## Density of states near the Fermi level of TiAl (WC type) as a function of biaxial strain in the (0001) plane

The aim is to establish the biaxial strain in the (0001) plane for which the density of states near the Fermi level of TiAl (WC type) lies within 0.01 states/eV per atom of 1.08 states/eV per atom. To this end, runs at several settings were made with PBE in ABINIT 10.8.3. It should be understood that results can be obtained solely at -3, -2, -1 and 0 %.

Starting at 0 %, one obtains 1.25 states/eV per atom. The first run used a setting at one end of the available range, and its result was too high. Only settings on one side therefore remain, and the next run uses -1 %, which gives 1.20 states/eV per atom. A linear estimate from the last two results places the target near -3.4 %. The run is therefore made at -3 %, the closest setting available, and yields 1.08 states/eV per atom. This value lies within the tolerance, so no further runs are needed.